Using PBEsol in VASP, I searched for the biaxial strain in the (0001) plane at which GaInO3 (R32) has a mean nearest-neighbour distance of 2.023 Å, within 0.001 Å. My runs can be set up at -1, -0.5, 0, +0.5 and +1 % and nowhere else.

The first run, at +1 %, gives 2.040 Å.
The current value is too high. From physics, stretching a crystal usually moves its atoms apart. The next setting is therefore 0 %, and there the value is 2.031 Å.
The linear estimate from the last two runs is about −0.89 %. I used −1 %, the nearest setting available, and it gives 2.023 Å.
With this result the search is finished, after three runs in total.